The question was at which biaxial strain in the (001) plane the volume per atom of TaNbO5 (Pm) reached 13.99 Å³, within 0.02 Å³. It was answered with r2SCAN calculations in VASP. Runs were available for 0, +0.8, +1.6 and +2.4 %, and only for these.

The run at 0 % came first and yielded 13.84 Å³. The result up to this point was too low, and stretching a crystal usually gives it more volume. The search accordingly moved to +1.6 %, where the value was 14.14 Å³. Taking a straight line through the previous two runs, the target lay at about +0.80 %. +0.8 % was the nearest setting available and gave 13.98 Å³. This lay close enough to 13.99 Å³, and the search was ended after three runs.

The table below lists each run described above, in chronological order.

| strain (%) | volume per atom (Å³) |
|---|---|
| 0 | 13.84 |
| 1.6 | 14.14 |
| 0.8 | 13.98 |